The aim is to identify which of 9 films that contain niobium has a surface energy of 1.180 J/m², to within 0.070 J/m². The surface energy is calculated with r2SCAN in the unnamed plane-wave code, one candidate at a time. The following table lists the mean nearest-neighbour distance of the candidates, taken from earlier calculations.

```
candidate      crystal structure    film  mean nearest-neighbour distance (Å)
NbSi2(100)                I4/mmm   4.9 Å                               2.5605
NbWO4(100)                  Cmmm  14.0 Å                               1.9636
Nb7Ru(100)                I4/mmm  11.4 Å                               2.7435
NbSiC2(10-10)             P6_3mc  13.7 Å                               1.9252
Nb8Ru(101)                I4/mmm   6.1 Å                               2.6217
Nb2Mo3(110)                 C2/m  12.7 Å                               2.6780
Nb2AlC(10-10)           P6_3/mmc  10.7 Å                               2.3097
TiNbO4(100)                I-4m2   7.8 Å                               1.8822
NbMo(010)                   Cmmm   9.1 Å                               2.7117
```

In selecting candidates, use is made of the observation, based on earlier results for films that contain niobium, that a larger mean nearest-neighbour distance is mostly associated with a higher surface energy. As the first candidate, NbWO4(100) is calculated, yielding a surface energy of 1.512 J/m². The result is above the target, which points to a crystal with a smaller mean nearest-neighbour distance. For TiNbO4(100), with a mean nearest-neighbour distance of 1.8822 Å, the value obtained is 0.801 J/m². A linear estimate from the last two results puts the target near a mean nearest-neighbour distance of 1.9256 Å. The closest remaining candidate is NbSiC2(10-10) (1.9252 Å), which yields 1.479 J/m². None of the untried candidates has a mean nearest-neighbour distance between 1.8822 Å and 1.9252 Å, which is the range that the results and the guiding rule indicate for the wanted crystal. The search is therefore closed without a result. The nearest value obtained was 1.479 J/m², for NbSiC2(10-10).